# Target mean nearest-neighbour distance of Th3Tl5 (Cmcm): scan over biaxial strain in the (001) plane

We searched for the biaxial strain in the (001) plane that brought the mean nearest-neighbour distance of Th3Tl5 (Cmcm) to 3.1462 Å, within 0.0006 Å, using PBEsol calculations in the unnamed plane-wave code. Only the settings -0.5, 0, +0.5 and +1 % were accessible to the calculations.

Starting at 0 %, the calculation returned 3.1424 Å. The next setting followed from physics: stretching a crystal usually moves its atoms apart. As the value was too low, we ran +0.5 %, which gave 3.1461 Å. With this result inside the tolerance, the search was complete after two runs.